# Candidates among crystals of space group P-1 for a wanted band gap

Here is how I searched 15 crystals of space group P-1 for a band gap of 5.66 eV, within 0.10 eV. The runs used PBEsol in CP2K, one candidate at a time. Before these runs, the structures were relaxed with a different method, r2SCAN. Here are the candidates with their known mean atomic masses:

```
candidate	mean atomic mass (u)
Li4V2WMoO8	33.59
NbAsO4	38.64
RuP3	48.50
Ta2NbVSe8	94.79
Al2SiO5	20.26
Li2VWO4	39.08
LiHC2O2	10.66
Rb4GeO4	53.17
Rb4SiO4	48.22
SiGe2SnO8	35.00
PdPt3Si4	100.50
ScTaO4	48.32
Na4CuPdF8	29.57
Na5H7Se4O18	21.35
NbAlO4	30.65
```

Earlier results help here. For crystals of space group P-1, those with a higher mean atomic mass mostly show a smaller band gap. So the mean atomic mass guides the search.

The first candidate was Li4V2WMoO8. Its band gap came out at 0.00 eV.

The result was below the target. So I went to a lower mean atomic mass and chose Al2SiO5 (20.26 u). That gave 5.71 eV.

This one fits, so I stopped here.